### A target minimum direct gap among crystals that contain magnesium

Goal: a minimum direct gap of 2.318 eV, within 0.080 eV, among 11 crystals that contain magnesium. Method: r2SCAN in the unnamed plane-wave code, applied to one candidate after another. The atomic positions and cells had already been relaxed with PBE. The table gives the known mean atomic mass of each candidate:

```
candidate,structure,mean atomic mass (u)
Mg6ZnS7,R-3m,31.12
MgZnSiGeO6,R3,28.64
CaMg2HgS4,R3m,52.19
Mg4V2O9,P-3c1,22.87
Mg4Sb2O9,P-3c1,32.32
Mg3CdGe4O8,Pm,37.74
MgCd3O4,Cm,53.19
MgZnCdO3,P3m1,41.68
Mg2ZrHfS6,R3,51.07
Mg2ZrSnS6,R3,45.09
MgZn3Se2S2,P3m1,55.31
```

Earlier results on crystals that contain magnesium help here. Where the mean atomic mass is higher, the minimum direct gap is mostly smaller. The next candidate is chosen on this basis.

We start with MgZnSiGeO6. The result is 4.143 eV. The last result is too high. So the next candidate has a higher mean atomic mass: Mg2ZrHfS6, at 51.07 u. It gives 2.362 eV. That crystal meets the target of 2.318 eV. The search ends after two runs.